The task in this entry is to find the biaxial strain in the (001) plane at which the maximum zone-centre phonon frequency without LO shift of CuRh2Sn (Heusler) comes to 185.9 cm⁻¹, with a tolerance of 0.5 cm⁻¹. I use MACE-MPA-0 in MACE. Only the settings 0, +1.2, +2.4 and +3.6 % are open to calculation.

The first run, at +1.2 %, gives 184.3 cm⁻¹.

The value is below the target. A single run does not tell me the direction, so I try +3.6 % next and get 175.8 cm⁻¹.

I reverse direction and try 0 %, as the last step went the wrong way. It yields 185.8 cm⁻¹.

The result falls inside the tolerance, and I stop the search at this point.